We look among 12 crystals of space group P1 that contain selenium for one with a density of 7.38 g/cm³, within 0.10 g/cm³. Each candidate is calculated separately with PBE in VASP.

The following table gives the known mean atomic mass of each candidate.

```json
[
  {"candidate": "Mg2CdSe3", "mean atomic mass (u)": 66},
  {"candidate": "SnAs2Se", "mean atomic mass (u)": 87},
  {"candidate": "Ga2SnSe3", "mean atomic mass (u)": 83},
  {"candidate": "Sn4SeS3", "mean atomic mass (u)": 81},
  {"candidate": "ZnInCdAgSe4", "mean atomic mass (u)": 90},
  {"candidate": "Mg7Se", "mean atomic mass (u)": 31},
  {"candidate": "PbSe", "mean atomic mass (u)": 143},
  {"candidate": "LiSe4", "mean atomic mass (u)": 65},
  {"candidate": "ZnBe2Se3", "mean atomic mass (u)": 53},
  {"candidate": "Be2Se", "mean atomic mass (u)": 32},
  {"candidate": "InSe", "mean atomic mass (u)": 97},
  {"candidate": "InSe2", "mean atomic mass (u)": 91}
]
```

In earlier work on crystals of space group P1 that contain selenium, crystals with a higher mean atomic mass mostly had a higher density. We rely on this trend, within crystals of space group P1 that contain selenium, to pick the next candidate. We start with Be2Se and obtain 3.56 g/cm³. With the value too low, the next choice is PbSe, which has a higher mean atomic mass of 143 u and gives 7.43 g/cm³. We have found the crystal we were looking for, after two runs.